Here the search runs over 11 crystals of space group P-62m that contain phosphorus: the aim is a formation energy of -0.5758 eV/atom, within 0.0300 eV/atom, and each candidate is calculated on its own with PBE in Quantum ESPRESSO 7.5. Earlier calculations already give the mean nearest-neighbour distance of each candidate, as the table below shows.

| candidate | mean nearest-neighbour distance (Å) |
|---|---|
| MnNiP | 2.26 |
| MnPtP | 2.38 |
| CaAgP | 2.76 |
| HfMoP | 2.58 |
| FePtP | 2.32 |
| ScRuP | 2.53 |
| TiCrP | 2.40 |
| CrFePt2P2 | 2.33 |
| ZrRuP | 2.55 |
| CrFeNi2P2 | 2.26 |
| MnCoP | 2.27 |

Previous results for crystals of space group P-62m that contain phosphorus suggest a useful rule: where the mean nearest-neighbour distance is larger, the formation energy is mostly lower. The search makes use of this. We start with ScRuP, which gives -1.1999 eV/atom. The last result is too low. Going to a smaller mean nearest-neighbour distance means MnNiP, with 2.26 Å, and its result is -0.5562 eV/atom. This crystal is the one the search set out to find.